BaNi2As2 (I4/mmm): choice of pressure for a target lattice parameter c

MACE-MPA-0 calculations in MACE are used to find the pressure that gives BaNi2As2 (I4/mmm) a lattice parameter c of 11.5349 Å. A result within 0.0800 Å counts as a match. The settings that can be computed are 0, 4, 8 and 16 GPa.

The first run, at 0 GPa, gives 11.8258 Å. So far the result is too high. Since pressure usually shortens the lattice parameters, the search moves to 8 GPa. The value there is 10.9252 Å.

The next setting comes from a straight line through the last two runs, which gives about 2.6 GPa. The nearest available choice is 4 GPa. The run there gives 11.4994 Å. The search ends here, after three runs. The result is within the tolerance.